## Selecting one of the crystals of space group Pm-3m by its Young's modulus

One at a time, candidates from 9 crystals of space group Pm-3m are calculated with LDA in Quantum ESPRESSO, until one shows a Young's modulus of 85 GPa within 6 GPa.

The table below lists the volume per atom of every candidate, taken from earlier calculations.

| candidate | volume per atom (Å³) |
|---|---|
| Ba3CdO4 | 18.656 |
| Li4HI3 | 22.089 |
| LaB6 | 9.867 |
| La4PTe3 | 30.559 |
| Y4AsP3 | 21.878 |
| Sc3AlN | 16.213 |
| SrPb3S4 | 25.071 |
| SnPb3Te4 | 31.787 |
| Sc3GaPb | 24.009 |

In earlier results for crystals of space group Pm-3m, volume per atom and Young's modulus have mostly moved in opposite directions, a larger volume per atom going with a lower Young's modulus. This helps decide which candidate to try.

First, SnPb3Te4 is calculated. Its Young's modulus is 76 GPa.

To bring the value up, a crystal with a smaller volume per atom is chosen: La4PTe3, at 30.559 Å³. It gives 86 GPa.

This crystal is the one that was looked for, so the search ends after two runs.